The aim was to find the strain along [1-100] under uniaxial stress at which the mean nearest-neighbour distance of Ga3InTe4 (P3m1) reached 2.6129 Å, within 0.0005 Å. Each run was a MACE-MPA-0+D3(BJ) calculation in MACE. The calculations could be set up only at the following settings: -2, -1, 0, +1 and +2 %.

At −1 %, the first result was 2.6076 Å. At this point the result was too low. It is known that stretching a crystal usually moves its atoms apart, so the search moved to +1 %. This gave 2.6131 Å. Since this lay within the tolerance, the search was complete.